# Which share of Na replaced by Rb brings the longitudinal speed of sound of NaBr (rock salt) to a set value?

For NaBr (rock salt), find the share of Na replaced by Rb that gives a longitudinal speed of sound of 2.614 km/s, to within 0.040 km/s. You compute each setting with PBEsol in VASP 6.6.1. Only the settings 0, 25, 50, 75 and 100 % are available for runs.

A first calculation at 50 % gives 2.916 km/s. The value is above the target. A single run gives no direction, so you try 0 % next and get 3.458 km/s.

Drawing a straight line through the last two results puts the target near 78 %. The run at 75 %, the nearest setting, gives 2.753 km/s. The last two runs, joined by a straight line, suggest about 90 %. The closest available choice is 100 %, and it yields 2.606 km/s. The value is within the tolerance, and the search ends after four runs.